Which of 10 crystals of space group Imma that contain silicon has a net spin moment per atom of 1.17 μB, within 0.04 μB? The net spin moment per atom is calculated for one candidate at a time with PBE+U in VASP.

The table below lists the volume per atom for each candidate. These values come from earlier calculations.

```
candidate,volume per atom (Å³)
EuTl2RhSi2,24.52
GdNi3Si2,14.19
Mn3NiSi2O8,10.76
Eu3Pd5Si,21.39
FeCo3Si2O8,10.20
LiNiSiO4,9.17
GdCo3Si2,13.77
EuCo3Si2,14.20
Mg3CoSi2O8,9.95
GdAg3Si2,19.21
```

For crystals of space group Imma that contain silicon, earlier results give a useful rule: when the volume per atom is larger, the net spin moment per atom is mostly larger too. The choice below follows this rule. First, GdNi3Si2 is calculated. The result is a net spin moment per atom of 1.22 μB. Too high. Following the rule of thumb, we pick Mn3NiSi2O8, with a smaller volume per atom of 10.76 Å³. The result is 0.21 μB. Too low. Following the rule of thumb, we pick GdCo3Si2, with a larger volume per atom of 13.77 Å³. The result is 1.17 μB. The value is within the tolerance. This crystal is therefore the one sought, and the search ends after three runs.